The aim of this numerical experiment is to find, among 9 crystals of space group P3m1 that contain nitrogen, one whose band gap is 1.9 eV within 0.1 eV. The band gap is calculated with HSE06 in VASP 6.6.1, one candidate at a time. Before these calculations, the crystal structures had been relaxed with PBE.

To guide the search, we use the mean atomic mass, which is known for each candidate and is shown below.

```
candidate  mean atomic mass (u)
YScInN3                    48.5
YScAlN3                    33.8
ScAlBN3                    20.8
MgSiN2                     20.1
YScBN3                     31.1
YAl2GaN4                   33.6
ZnSiN2                     30.4
YScGaN3                    40.9
In3AsPN                    77.4
```

In earlier results for crystals of space group P3m1 that contain nitrogen, those with a higher mean atomic mass have mostly shown a smaller band gap, and the selection of candidates relies on this.

The calculation for YScAlN3, the first candidate, yields 1.4 eV. This is too low, so the next candidate should have a lower mean atomic mass. We choose ZnSiN2, whose mean atomic mass is 30.4 u, and obtain 1.8 eV. This lies within the tolerance around the target of 1.9 eV, so this crystal is the one sought, found after two runs.